This search looks for the biaxial strain in the (100) plane at which the strain normal to the plane of Cu2HgI4 (I-42m) comes to 1.44 %, within 0.30 %, using PBEsol in VASP 6.6.1. Our setup supports runs at -2.4, -1.2, +1.2 and +2.4 % only.

Starting at -2.4 %, the calculation gives 2.71 %. The current result is too high, and a crystal that is stretched in a plane usually gets thinner across it. The next run therefore uses -1.2 % and yields 1.37 %.

This value falls within the tolerance, and the search concludes. By interpolation, the runs give about -1.26 % as the setting for exactly 1.44 %.